The volume per atom of MgZnO2 (P-4m2) was calculated with VASP at the r2SCAN level for several values of the biaxial strain in the (110) plane, until a value of 11.764 Å³ was reached within 0.009 Å³. Runs can be performed only at the settings -2.4, -1.6, -0.8 and 0 %, and no intermediate values are accessible.

A value of 11.822 Å³ resulted from the initial run at 0 %. The value obtained so far was too high. Since stretching a crystal usually gives it more volume, the search moved to -0.8 %, which gave 11.766 Å³. Agreement within the tolerance was thereby reached after two runs, and the search was ended.